To find the pressure at which KNaAl2Ge2 (P4mm) has a maximum zone-centre phonon frequency without LO shift of 350.2 cm⁻¹ within 2.0 cm⁻¹, runs at several settings are calculated with r2SCAN in GPAW. Calculations are available only at 0, 2, 4, 6 and 8 GPa.

A first run at 0 GPa yields 337.9 cm⁻¹. At the first setting, which lies at the edge of the range, the value was too low. The search continues on the only side left, with 4 GPa, and the result is 359.0 cm⁻¹. The last two runs, joined by a straight line, point to about 2.3 GPa. The nearest setting on offer is 2 GPa. It gives 349.1 cm⁻¹. The target is reached within the tolerance, and the search finishes here.